Here I determine, with PBE calculations in Quantum ESPRESSO, the biaxial strain in the (001) plane at which Al2Ga2SiO8 (C2/m) has a minimum direct gap of 3.45 eV within 0.02 eV. I could only run the calculations at -1.6, -0.8, 0, +0.8 and +1.6 %.

The run at +1.6 % comes first and gives 3.02 eV.
The first run uses the setting at one end of the range and gives a value that is too low. Only settings on one side remain, so +0.8 % comes next. It gives 3.13 eV.
A straight line through the last two runs reaches the target at about -1.53 %. The nearest available setting is -1.6 %, which gives 3.44 eV.
That is close enough to the target of 3.45 eV, and the search ends here.